Finding the biaxial strain in the (100) plane that gives WMoSe2S2 (Cm) a chosen in-plane stress

The aim of this experiment is to find the biaxial strain in the (100) plane at which WMoSe2S2 (Cm) has an in-plane stress of −2.7 GPa, with a tolerance of 0.3 GPa. The runs use LDA in SIESTA 5.4.2. Within this protocol, a run can be made at each of -1, -0.5, +0.5 and +1 %, and at no setting outside this list.

Starting at +0.5 %, the result is 1.3 GPa.

Because more stretching needs more tensile stress, a result that is too high tells us which side to search next. The protocol takes −1 % and obtains −2.8 GPa.

That is within the tolerance, and no further run is needed.